The aim is the share of B replaced by P at which ScTaB4 (Pmmm) has a density of states near the Fermi level of 0.109 states/eV per atom, within 0.010 states/eV per atom. Runs with PBEsol in Quantum ESPRESSO 7.5 are used to find it. Runs are available only at 0, 6.25, 12.5 and 25 %.

At 12.5 %, the first result is 0.280 states/eV per atom. Too high, but the direction is not yet known, so the next run is at 6.25 %. It gives 0.197 states/eV per atom. Still short of the target after a step in the right direction, the search moves on to 0 %: 0.115 states/eV per atom. This lies within the tolerance of the target, so the search ends.